The aim is to find which of 11 crystals of space group P2_1 has a maximum zone-centre phonon frequency without LO shift of 368 cm⁻¹, to within 20 cm⁻¹. The maximum zone-centre phonon frequency without LO shift is calculated with SevenNet-l3i5 in SevenNet 0.13.0, one candidate at a time.

Earlier calculations provide the mean nearest-neighbour distance of every candidate, as listed in the following table.

| candidate | mean nearest-neighbour distance (Å) |
|---|---|
| Cr2AlAs | 2.4319 |
| Ir2SiGe | 2.3915 |
| NiRuGe2 | 2.4324 |
| MnFeGe2 | 2.4011 |
| Mn2SiGe | 2.3438 |
| ScNbO4 | 2.0320 |
| YScAlN3 | 1.9982 |
| Ni4Si3Ge | 2.3719 |
| MnReGe2 | 2.4675 |
| AlGaInN3 | 1.9606 |
| CoPdGe2 | 2.3983 |

Among crystals of space group P2_1, a larger mean nearest-neighbour distance has mostly gone with a lower maximum zone-centre phonon frequency without LO shift in earlier results, and the choice of candidates is guided by this. The first candidate is CoPdGe2, with a maximum zone-centre phonon frequency without LO shift of 257 cm⁻¹. That falls short, so the next candidate is Ni4Si3Ge, with a smaller mean nearest-neighbour distance of 2.3719 Å. The calculation gives 373 cm⁻¹. This is the crystal sought, as its value is close enough to 368 cm⁻¹.